**Searching for a wanted maximum zone-centre phonon frequency without LO shift across crystals of two elements**

Our goal is a crystal with a maximum zone-centre phonon frequency without LO shift of 183.83 cm⁻¹, within 7.00 cm⁻¹, chosen from 12 crystals of two elements. The calculations use PET-MAD-S 1.6 in UPET, and we run them for one candidate at a time. The following table gives the mean atomic mass of each candidate. These values are known before the search begins.

| candidate | structure | mean atomic mass (u) |
|---|---|---|
| AgMo3 | P2/m | 98.9 |
| Pb11Bi | Pmm2 | 207.3 |
| ZnNi | CsCl type | 62.0 |
| Ag2Pt3 | C2/m | 160.2 |
| MgZn | WC type | 44.8 |
| WS3 | ReO3 type | 70.0 |
| Mg3As2 | P-3m1 | 44.6 |
| Ti2W5 | Fmmm | 145.0 |
| CoGe | P2_13 | 65.8 |
| Li3Hg | Fm-3m | 55.4 |
| In6Se7 | P2_1/m | 95.5 |
| Li3Mg | Fm-3m | 11.3 |

When we choose among the candidates, a pattern from earlier results helps. In crystals of two elements, those with a higher mean atomic mass mostly have a lower maximum zone-centre phonon frequency without LO shift.

1. We start with MgZn, whose maximum zone-centre phonon frequency without LO shift comes out as 259.38 cm⁻¹.
2. To bring the value down, a crystal with a higher mean atomic mass is needed. AgMo3, with a mean atomic mass of 98.9 u, gives 253.72 cm⁻¹.
3. The result is above the target. Moving to a higher mean atomic mass leads to Ti2W5, whose mean atomic mass is 145.0 u. The calculation gives 221.23 cm⁻¹.
4. If we draw a straight line through the last two results, it reaches the target at a mean atomic mass of roughly 198.1 u. The closest remaining candidate is Pb11Bi (207.3 u), which gives 65.09 cm⁻¹.
5. A straight line through the last two results puts the target at a mean atomic mass of about 159.9 u. Of the candidates left, Ag2Pt3 comes nearest, with 160.2 u, and it gives 185.08 cm⁻¹.

This falls within the tolerance, so the search is complete after five runs, and this crystal is our answer.